ZnGeO3 (R-3): adjusting biaxial strain in the (11-20) plane to reach a chosen minimum direct gap

At which biaxial strain in the (11-20) plane does the minimum direct gap of ZnGeO3 (R-3) come to 3.390 eV, within 0.020 eV? We answer this with r2SCAN runs in the unnamed code. We can run the calculations only at -1.5, 0, +1.5 and +3 %.

We begin with 0 %, which yields 3.360 eV. Below target, direction unknown. Second run at +3 %: 2.990 eV. The last step goes the wrong way. We switch to -1.5 %, on the other side, and get 3.440 eV. The available settings offer no match. -1.5 % and 0 % are neighbours whose results enclose 3.390 eV, and both miss it by more than the tolerance. The nearest is 0 %, which gives 3.360 eV, and a straight line between the results crosses the target near -0.6 %.

All runs so far appear here in order:

| strain (%) | minimum direct gap (eV) |
|---|---|
| 0 | 3.360 |
| 3 | 2.990 |
| -1.5 | 3.440 |